A screen of crystals that contain selenium for a target mean nearest-neighbour distance

Among 12 crystals that contain selenium, one with a mean nearest-neighbour distance of 2.4335 Å is sought. The tolerance is 0.0200 Å. Calculations run one by one with the unnamed code and rVV10. The mean atomic mass of each candidate is already known. The table lists it.

```
candidate,structure,mean atomic mass (u)
ZrTiSe3S3,Pm,59.02
ReW3Te4Se4,P3m1,130.33
Ge2Sn2TeSe2S,Pm,87.54
Sb2Te2Se,R-3m,115.54
HfPdSe4,P2/m,100.13
GeSnSe4,P-3m1,84.54
MoSeS,R3m,68.99
H2Se6C7,P-1,37.33
ScSiSe3,R-3,61.99
Zr3TiSe3S5,P3m1,59.90
TaSnSe2S2,P-3m1,86.95
Pb2Te5SeC,P3m1,127.04
```

Among crystals that contain selenium, a higher mean atomic mass mostly goes with a larger mean nearest-neighbour distance. This rule comes from earlier results. It is used to pick the next candidate.

Candidate one is H2Se6C7. The calculated value is 1.5095 Å. The result falls short. Next comes Sb2Te2Se, with a higher mean atomic mass of 115.54 u. The calculation gives 3.0467 Å. The linear estimate from the last two results is a mean atomic mass of roughly 84.34 u. GeSnSe4, with 84.54 u, is the closest of those left, and its result is 2.7176 Å. If the last two results are joined by a straight line, the target corresponds to a mean atomic mass of roughly 57.78 u. Among those not yet calculated, ZrTiSe3S3 (59.02 u) is nearest, and the result is 2.4265 Å. This result meets the target of 2.4335 Å. The search ends with this crystal.